## Identifying, among crystals that contain rhenium, a crystal of given mean nearest-neighbour distance

Which of 13 crystals that contain rhenium has a mean nearest-neighbour distance of 2.3956 Å, within 0.0200 Å, is determined by calculating the mean nearest-neighbour distance of one candidate at a time with PBEsol in GPAW 26.7.0. For each candidate, the mean atomic mass is known in advance. The values are as follows.

| candidate | structure | mean atomic mass (u) |
|---|---|---|
| ReW7 | P-4m2 | 184 |
| Re7W3 | P3m1 | 185 |
| NaRePb2O6 | Fm-3m | 72 |
| CrReS4 | P2/m | 61 |
| Cr3Re7 | P3m1 | 146 |
| Re2MoO9 | Cmmm | 51 |
| HfRe2 | P6_3/mmc | 184 |
| VAlRe2 | F-43m | 113 |
| ReGe2 | C2/m | 110 |
| TaReW2 | F-43m | 184 |
| Y2Re4SiGeC2 | Amm2 | 105 |
| ReW | Cmmm | 185 |
| CoReGe2 | P2_1 | 98 |

Earlier results for crystals that contain rhenium show that those with a higher mean atomic mass mostly have a larger mean nearest-neighbour distance. This guides the choice of candidates.

The first candidate is Cr3Re7, with a calculated mean nearest-neighbour distance of 2.6003 Å. Since the value exceeds the target, the search moves to a lower mean atomic mass and takes ReGe2 (110 u). Its result is 2.5345 Å. As the result lies above the target, NaRePb2O6 is chosen next for its lower mean atomic mass of 72 u. It yields 2.1007 Å. The last two results, taken on a straight line, reach the target at a mean atomic mass of approximately 98 u. The candidate closest to this value is CoReGe2 (98 u), for which the result is 2.3922 Å. With this result the target of 2.3956 Å is met within the tolerance, and the search among the crystals ends here.